Wanted is the biaxial strain in the (001) plane at which the density of NiPtGe2 (Pmc2_1) comes to 10.83 g/cm³, give or take 0.02 g/cm³. The answer comes from calculations with PBE in VASP. The available settings are limited to 0, +1.2, +2.4 and +3.6 %.

The first run is at +1.2 % and gives 10.70 g/cm³.

So far the value is too low. It is known that stretching a crystal usually lowers its density. This points to 0 % as the next setting. The result is 10.83 g/cm³.

This matches the target of 10.83 g/cm³ within the tolerance. The search stops here.